### Which thickness of a film with (11-20) faces gives the wanted ionisation energy for ZnGeN2 (P3m1)

Target: an ionisation energy of 5.109 eV for ZnGeN2 (P3m1), within 0.030 eV. I vary the thickness of a film with (11-20) faces and calculate with PBEsol, using GPAW. The available settings are 4.8, 6.4, 7.9 and 9.5 Å, and nothing in between.

Starting point 6.4 Å. Result: 5.396 eV.

Too high. One run does not show which way to go, so I try 9.5 Å. It gives 5.109 eV.

That is within the tolerance, so I stop here.